Among crystals of space group Pm that contain oxygen, a crystal with the wanted bulk modulus

This search covers 10 crystals of space group Pm that contain oxygen and looks for a bulk modulus of 62.18 GPa within 5.00 GPa, using SevenNet-0+D3(BJ) as implemented in SevenNet 0.13.0 for one candidate after another.

Earlier calculations give the mean nearest-neighbour distance for each candidate, as listed below.

<table>
<tr><th>candidate</th><th>mean nearest-neighbour distance (Å)</th></tr>
<tr><td>CaHfTiPbO6</td><td>2.0313</td></tr>
<tr><td>Sb2AsPO8</td><td>1.6996</td></tr>
<tr><td>Mg3Zn4CdO8</td><td>1.9897</td></tr>
<tr><td>SiGeSn2O8</td><td>1.9094</td></tr>
<tr><td>Li8Ge2SO7</td><td>1.8711</td></tr>
<tr><td>Na2AsPH8O10</td><td>1.2888</td></tr>
<tr><td>MgZnSn2O6</td><td>2.0416</td></tr>
<tr><td>Al4SnPbO8</td><td>1.8355</td></tr>
<tr><td>MgHg3O4</td><td>2.1213</td></tr>
<tr><td>Mg2CdSnO4</td><td>2.0896</td></tr>
</table>

Earlier results tell us that for crystals of space group Pm that contain oxygen, the bulk modulus is mostly higher when the mean nearest-neighbour distance is larger. That guides the choice here.

For Mg3Zn4CdO8, the first candidate, the bulk modulus is 126.15 GPa. To bring the value down we choose a smaller mean nearest-neighbour distance: Sb2AsPO8 has 1.6996 Å and gives 34.92 GPa. A linear estimate from the last two results points to a mean nearest-neighbour distance of about 1.7863 Å. The closest remaining candidate is Al4SnPbO8, at 1.8355 Å. It gives 61.96 GPa. Al4SnPbO8 gives 61.96 GPa, within tolerance. We needed three runs to find it.